### The pressure required for a prescribed volume per atom in NbB2 (P6/mmm)

At which pressure does NbB2 (P6/mmm) attain a volume per atom of 9.18 Å³ within 0.01 Å³? I address this question with rev-vdW-DF2 in CP2K 2026.2. Calculations were feasible at 0, 2, 4, 6 and 8 GPa and at no other setting.

A first calculation at 0 GPa results in 9.24 Å³. At this point my result was too high. It is known that pressure lowers the volume per atom, so the next setting I chose was 4 GPa, and it yielded 9.12 Å³. From a linear estimate based on the last two runs, I expect the target near 2.0 GPa. I run the closest available setting, 2 GPa, and obtain 9.18 Å³. This is close enough to 9.18 Å³ to meet the tolerance, and I stopped there.